# Adjusting share of Ti replaced by Hf to obtain a given maximum atomic spin moment for Ti3VO8 (C222)

Calculations with LDA, run in GPAW 26.7.0, are used to locate the share of Ti replaced by Hf at which the maximum atomic spin moment of Ti3VO8 (C222) comes to 0.81 μB, with a tolerance of 0.01 μB. Geometries were taken from an earlier relaxation with PBEsol. Calculations are available at 0, 33.3, 66.7 and 100 % and at no other settings.

We begin at 100 %, where the calculation yields 0.93 μB.

The first run was placed at one end of the range of settings, and its result came out too high. Only settings on one side are left to try, so the search moves to 33.3 %, which gives 0.81 μB.

Here the result agrees with the target of 0.81 μB to within the tolerance, and the search closes after two runs.